**Screening crystals that contain nitrogen for a desired band gap**

The question considered here is which of 10 crystals that contain nitrogen reaches a band gap of 2.7 eV to within 0.1 eV. Calculations in the unnamed plane-wave code with HSE06 address it, candidate by candidate. The calculations were performed on crystal structures that had first been relaxed with PBE.

The table below gives the mean atomic mass of the candidates, known before the search begins.

```json
[
  {"candidate": "Nb4CrCN4", "structure": "R3m", "mean atomic mass (u)": 49.17},
  {"candidate": "ScAlN2", "structure": "P3m1", "mean atomic mass (u)": 24.99},
  {"candidate": "Sc3Ga2N5", "structure": "C2/m", "mean atomic mass (u)": 34.43},
  {"candidate": "Li3N", "structure": "P6/mmm", "mean atomic mass (u)": 8.71},
  {"candidate": "YScAl2In4N8", "structure": "Fmm2", "mean atomic mass (u)": 47.45},
  {"candidate": "GeSn5N8", "structure": "Pm", "mean atomic mass (u)": 55.59},
  {"candidate": "Ga3AlN4", "structure": "C2/m", "mean atomic mass (u)": 36.52},
  {"candidate": "YIn3N4", "structure": "Cmmm", "mean atomic mass (u)": 61.17},
  {"candidate": "YAl2GaN4", "structure": "I4/mmm", "mean atomic mass (u)": 33.58},
  {"candidate": "ZrNbAlN3", "structure": "I4mm", "mean atomic mass (u)": 42.19}
]
```

For crystals that contain nitrogen, previous results suggest that the mean atomic mass and the band gap tend to move in opposite directions: those with a higher mean atomic mass mostly have a smaller band gap. This serves as a guide in the present search.

For YScAl2In4N8, the first crystal considered, the band gap comes out as 1.5 eV.

The result is below the target, which points to a crystal with a lower mean atomic mass. For YAl2GaN4, with a mean atomic mass of 33.58 u, the value obtained is 2.7 eV.

As this value is within the tolerance of the target, the search is concluded, and this crystal is the one sought.